## Locating a chosen volume per atom among crystals that contain indium

Among 9 crystals that contain indium, we look for one whose volume per atom comes to 36.7 Å³, allowing 0.5 Å³. The volume per atom is obtained with PBE in the unnamed plane-wave code, candidate by candidate.

Each candidate's mean atomic mass is known beforehand and appears in the table below.

```
candidate            mean atomic mass (u)
GaIn4As5 (R3m)                         90
YScInN3 (Amm2)                         48
In2SbP (R-3m)                          96
AlGa4In3As8 (Pm)                       78
AlInAsP (R3m)                          62
InCuO2 (Pna2_1)                        53
InSn3 (I4/mmm)                        118
InSb (wurtzite)                       118
Na8Li3InPb4 (P-6m2)                    72
```

For crystals that contain indium, earlier results link a higher mean atomic mass to a larger volume per atom in most cases. The choice of the next candidate follows this rule.

For AlInAsP, the first candidate, the calculation gives 24.9 Å³.

This is too low, so a crystal with a higher mean atomic mass comes next: InSb, with 118 u. It gives 36.5 Å³.

That matches the target of 36.7 Å³ within the tolerance, so this is the crystal that was looked for.